**Matching a prescribed minimum direct gap within crystals of four elements**

Among 9 crystals of four elements, one with a minimum direct gap of 1.4 eV within 0.1 eV is sought. Candidates are calculated one after another using HSE12s in VASP 6.6.1. The calculations start from structures that had already been relaxed with r2SCAN. For each candidate, the mean atomic mass is available in advance:

| candidate | structure | mean atomic mass (u) |
|---|---|---|
| La2ScAlO6 | R-3 | 45 |
| AlGaIn2N4 | P3m1 | 48 |
| ZnIn4P4S | R3m | 68 |
| SnPb5TeSe5 | P3m1 | 140 |
| ZnBeSn2As4 | I-4 | 76 |
| GaInAsN | Pmc2_1 | 68 |
| Sc2AlGaN4 | P3m1 | 30 |
| Al2CuAgO4 | P-6m2 | 36 |
| Al2AgAuO4 | P-6m2 | 53 |

For crystals of four elements, previous results show a smaller minimum direct gap in most cases where the mean atomic mass is higher. This relation directs the search.

The initial calculation, for Al2AgAuO4, yields 2.9 eV. Since the result is too high, ZnBeSn2As4 is chosen next for its higher mean atomic mass (76 u). Its calculation yields 1.2 eV. A result below the target calls for a crystal with a lower mean atomic mass. The next candidate, ZnIn4P4S (68 u), gives 1.4 eV. This crystal is therefore the one sought, and the search ends.